Among 8 crystals of three elements, the aim was to find one with an effective electron mass of 0.187 mₑ within 0.020 mₑ. The effective electron mass was calculated for one candidate at a time with PBEsol in VASP 6.6.1.

The band gap of each candidate, known from earlier calculations, is listed below.

```
candidate         structure  band gap (eV)
KAg2Cl3                Immm           1.45
Zr3Ge3N8                 C2           1.51
LiCuS          half-Heusler           0.97
ZnIn2S4               P-42m           1.46
YNbO4                  P2_1           2.57
Sc6InN7                C2/m           0.43
Zn4TeSe3               Amm2           0.71
NaMnF3     cubic perovskite           1.03
```

Among crystals of three elements, earlier results showed that the effective electron mass was mostly larger where the band gap was larger, and candidates were chosen accordingly.

For Zr3Ge3N8, the first crystal calculated, the result was 0.604 mₑ. Since the value exceeded the target, the next candidate had a smaller band gap. This was LiCuS (0.97 eV), which gave 0.198 mₑ. This crystal was therefore the one sought, and the search ended.